In this exercise, the defect formation energy of 12 point defects in crystals that contain nitrogen is calculated one at a time with PBEsol in VASP until one comes within 0.200 eV of 1.544 eV. Earlier calculations give the maximum shift of a host atom of each candidate, listed in the table below.

```
candidate,crystal structure,defect,max. shift of a host atom (Å)
HfTiNb2N4,Pmm2,"N vacancy (next to 2 Hf, 2 Nb and 2 Ti), cell of 31 atoms",0.08
Ti4BS2N,P-3m1,"Ti vacancy (6-fold site), cell of 31 atoms",0.06
HfMoN2,P-6m2,"N vacancy (next to 2 Hf and 3 Mo), cell of 31 atoms",0.11
GaIn3N4,P3m1,"In vacancy (site 1 of 6), cell of 47 atoms",0.19
TaW2N3,R32,"Ta vacancy, cell of 23 atoms",0.07
Al2Ga3InP3N3,P31m,"Ga-on-Al antisite, cell of 36 atoms",0.05
Nb6C5N,P-31m,"N-on-C antisite (site 3 of 3), cell of 36 atoms",0.03
ScV2BrN2,P-6m2,"N vacancy, cell of 23 atoms",0.17
HfTiN2,P-6m2,"Ti-on-Hf antisite, cell of 36 atoms",0.04
Hf2NbN3,Immm,"H interstitial, cell of 31 atoms",0.10
Zr2HfCN2,P-3m1,"Hf-on-Zr antisite, cell of 24 atoms",0.03
Hf2SN2,Immm,"S vacancy, cell of 24 atoms",0.10
```

The choice is guided by earlier results for point defects in crystals that contain nitrogen, where a higher defect formation energy is mostly found together with a larger maximum shift of a host atom.

We start with the Ta vacancy in TaW2N3. Its defect formation energy comes out as -0.020 eV.

Since the result is too low, we pick a crystal with a larger maximum shift of a host atom, namely the H interstitial in Hf2NbN3 (0.10 Å), and get 1.483 eV.

Here the search ends, since this is the crystal we wanted.